### Mean nearest-neighbour distance of ZnSe (wurtzite) as a function of thickness of a film with (10-10) faces

For ZnSe (wurtzite), the thickness of a film with (10-10) faces is varied until the mean nearest-neighbour distance reaches 2.3752 Å, within 0.0020 Å. Each value comes from PET-MAD-S 1.6 in UPET. Runs are restricted to 3.4, 6.9, 10.3 and 13.8 Å, and no other settings can be requested.

At 13.8 Å, the calculation gives 2.4113 Å. 10.3 Å is tried next and gives 2.3977 Å. It was the only direction left, because the first run used an extreme setting and its value was too high. Not far enough yet. Going further, to 6.9 Å, gives 2.3739 Å. This matches the target of 2.3752 Å within tolerance. The search stops after three runs.